**Screening sheets that contain molybdenum for a crystal with a given ionisation energy**

We screen 10 sheets that contain molybdenum for an ionisation energy of 6.95 eV, allowing 0.09 eV, with sequential optB88-vdW calculations in CP2K 2026.2.

We list the mean nearest-neighbour distance of all candidates, taken from earlier calculations, in the table below.

```
candidate          form  mean nearest-neighbour distance (Å)
MoO3       single layer                                 1.77
MoTe2          3 layers                                 2.77
WMoS4      single layer                                 2.42
WMoSe4         2 layers                                 2.56
WMoTe4     single layer                                 2.79
WMoO4      single layer                                 2.03
WMoBr4O4       2 layers                                 2.06
MoO2       single layer                                 2.05
Mo2SeS3        2 layers                                 2.45
MoS2       single layer                                 2.43
```

The choice of candidates follows a trend seen in earlier results for sheets that contain molybdenum. In these, a larger mean nearest-neighbour distance usually comes with a lower ionisation energy.

The search begins with WMoS4, which yields 6.09 eV. To bring the value up, we move to WMoBr4O4, which has a smaller mean nearest-neighbour distance (2.06 Å). Its result is 6.90 eV. With this result inside the tolerance, the search identifies this crystal and concludes after two runs.